# Picking a candidate from crystals that contain tantalum by mean nearest-neighbour distance

The question is which of 9 crystals that contain tantalum has a mean nearest-neighbour distance of 2.7216 Å, within 0.0200 Å. We calculate the mean nearest-neighbour distance one candidate at a time with MACE-MPA-0 in MACE 0.3.16. For reference, the known values of mean atomic mass are:

```
candidate  structure  mean atomic mass (u)
TaWC2           R-3m                    97
LaTaO4          C2/m                    64
TaNb2C3           Cm                    67
ZrTa2SiO8      P-4m2                    51
Ca2TaO4         Cmce                    46
TaNbSe5         I4mm                    96
TiTaWC3         P3m1                    75
Ta3Nb3Sn2        R32                   132
TaN        NiAs type                    97
```

Within crystals that contain tantalum, the mean nearest-neighbour distance is mostly larger when the mean atomic mass is higher, based on earlier results. We lean on that here.

The first candidate is TaWC2, and its mean nearest-neighbour distance comes out at 2.2052 Å.

Since the value is too low, we try Ta3Nb3Sn2, which has a higher mean atomic mass of 132 u. Result: 2.7294 Å.

That matches the target of 2.7216 Å, and the search ends with this crystal.